Here I looked for the strain along [010] under uniaxial stress that gives MnFe2CoNi8 (Pmm2) a transverse strain of -0.4 %, allowing a deviation of 0.1 %. All runs used PET-OMat-S in UPET. Keep in mind that we can only run the calculations at -2.4, -1.2, +1.2 and +2.4 %, so the answer has to be one of those settings.

I started at +2.4 %, which gives -0.8 %. The current result is too low, and a crystal that is stretched in one direction usually shrinks across it. Putting those two together, the next setting to try was -1.2 %. It gave 0.4 %.

From the last two runs, a linear estimate gives about +1.2 %. Taking the nearest available setting, +1.2 %, the result is -0.4 %. Since this is within the tolerance, the search is finished, with three runs in total.